For LaTiTaO6 (Pna2_1), at which biaxial strain in the (001) plane does the mean nearest-neighbour distance come to 1.9738 Å within 0.0009 Å? This is settled by PET-OMAD-S+D3(BJ) calculations in UPET. Worth bearing in mind that runs are limited to -2.25, -1.5, -0.75 and 0 %.

We begin at 0 %, which gives 1.9785 Å. -0.75 % was chosen next because stretching a crystal usually moves its atoms apart and the last value was too high. It comes out at 1.9742 Å. Inside the tolerance, so no further runs are needed. Two runs in all.